Here the question is which crystal among 14 crystals that contain cobalt reaches a maximum atomic spin moment of 0.689 μB, within 0.090 μB. We calculate the maximum atomic spin moment candidate by candidate with vdW-DF-cx in VASP.

The table below lists the density of states near the Fermi level of every candidate, taken from earlier calculations.

| candidate | DOS within 0.2 eV of the Fermi level (states/eV per atom) |
|---|---|
| Co2WSi (Heusler) | 1.400 |
| FeCoNiPt (Pmmm) | 0.735 |
| TiCo (CsCl type) | 1.154 |
| FeCo3Ni3Pt (P-4m2) | 1.150 |
| MnFeCoNi (Pmmm) | 1.442 |
| FeCoNiPd (Pmmm) | 0.743 |
| VCo2Si (Heusler) | 1.230 |
| V2CoNi2Si4 (P3m1) | 0.603 |
| MnCo3Ni3Pt (P-4m2) | 1.507 |
| MnCo2Si (Heusler) | 0.305 |
| Co2MoSi (Heusler) | 1.689 |
| CoRu (Cmmm) | 1.645 |
| Fe2Co3Ni3 (P-4m2) | 0.755 |
| MnCoRuSi (F-43m) | 0.543 |

Earlier results for crystals that contain cobalt show that those with a higher density of states near the Fermi level mostly have a smaller maximum atomic spin moment, and we use this to guide the choice of candidates. The first candidate is FeCoNiPt, and the calculation gives 2.838 μB. Since we are above the target, the next candidate should have a higher density of states near the Fermi level. We choose CoRu, whose density of states near the Fermi level is 1.645 states/eV per atom, and get 1.535 μB. The result lies above the target. Following the rule of thumb, we pick a crystal whose density of states near the Fermi level is higher, namely Co2MoSi (1.689 states/eV per atom), and obtain 0.619 μB. That makes this crystal the one sought, and no further candidates need to be checked.